We look for the strain along [0001] under uniaxial stress that brings the volume per atom of CrSe (wurtzite) to 23.234 Å³, allowing a deviation of 0.005 Å³. The runs are PBEsol calculations carried out in Quantum ESPRESSO. Calculations are available only at -2, -1, 0, +1 and +2 %, so the answer has to be chosen from among these settings.

A first calculation at +2 % yields 23.170 Å³. We started at one end of the available settings, and the value there is too low. Only the settings on the opposite side can help, so the next run uses +1 % and yields 23.187 Å³. A linear estimate based on the last two runs gives about -1.8 %. The nearest possible setting, -2 %, yields 23.267 Å³. Taking the last two runs as points on a straight line puts the target at roughly -0.8 %. Running at -1 %, as near to that as the settings allow, gives 23.234 Å³. With this result inside the tolerance, the search is finished.